Finding the strain along [1-100] under uniaxial stress at which SiC (P3m1) reaches a target median optical transition energy

This section seeks the strain along [1-100] under uniaxial stress that brings the median optical transition energy of SiC (P3m1) to 7.50 eV, within 0.01 eV. The calculations are done with EV93 in VASP 6.6.1. Structural relaxation had already been done with HSE06, and the calculations use those structures. Within this work, runs are possible at -2, -1, 0, +1 and +2 % and at no other settings.

Starting at 0 %, the calculation gives 7.58 eV.

Since the value is too high and one run alone cannot show the direction, a second run follows at +1 %, giving 7.54 eV.

Drawing a straight line through the last two results puts the target at about +2.0 %, so the next run is at +2 %, the nearest setting available. It gives 7.50 eV.

This is within the tolerance, so the search ends here.